A crystal with a chosen minimum direct gap among crystals that contain phosphorus

Using HSE06 in VASP, the minimum direct gap was calculated for one candidate at a time, to find which of 14 crystals that contain phosphorus reaches 0.893 eV, within 0.070 eV. The crystal structures were relaxed beforehand with PBEsol, a different method from the one used for the values here.

The table below gives the mean atomic mass of each candidate, which is known beforehand.

```
candidate  structure  mean atomic mass (u)
In3SbP2         Imm2                 88.03
Ga3InP4        P-4m2                 55.99
B4SbP3         P-43m                 32.24
Ga2SbP         I-42d                 73.05
GaIn3P4        P-43m                 67.26
In3As2P        I-4m2                 87.55
CsInP2S6        Imm2                 50.20
AlIn3Sb3P        R3m                 95.96
NbPO5           Pnma                 29.12
AlInSbP          R3m                 73.63
Ga2AsP         I-42d                 61.34
Al2BP3          P3m1                 26.28
BaLiP          P-62m                 58.41
Al4Sb3P        P-43m                 63.02
```

Within crystals that contain phosphorus, the mean atomic mass and the minimum direct gap have mostly moved in opposite directions in earlier results: a higher mean atomic mass, a smaller minimum direct gap. That helps decide where to look.

First in line is In3SbP2. Its minimum direct gap is 0.763 eV.

Too low, so we looked for a lower mean atomic mass. The choice is In3As2P, whose mean atomic mass is 87.55 u, and the result is 0.741 eV.

Contrary to the rule of thumb, In3As2P took the value further from the target. The mean atomic mass is evidently not the only factor, so the search carries on. Since the value is too low, the next candidate should have a lower mean atomic mass. That is AlInSbP, at 73.63 u, and it yields 0.888 eV.

That settles it. This crystal is the one looked for, after three runs in total.